This search varies the biaxial strain in the (111) plane for Si (diamond). The target maximum zone-centre phonon frequency without LO shift is 530 cm⁻¹, within 2 cm⁻¹. Each run is a calculation with r2SCAN in VASP. Calculations can be done at -2.4, -1.2, 0, +1.2 and +2.4 % and at no other setting.

The first run, at +2.4 %, gives 510 cm⁻¹.

The first run used a setting at one end of the range. Its value was too low. Only settings on one side remain. The next run uses 0 %. It gives 518 cm⁻¹.

The last two runs define a straight line. It meets the target near -3.6 %. The closest setting is -2.4 %, which gives 541 cm⁻¹.

A straight line through the last two runs reaches the target at about -1.3 %. The nearest available setting is -1.2 %. It gives 530 cm⁻¹.

The result is close enough to the target. No further run is needed.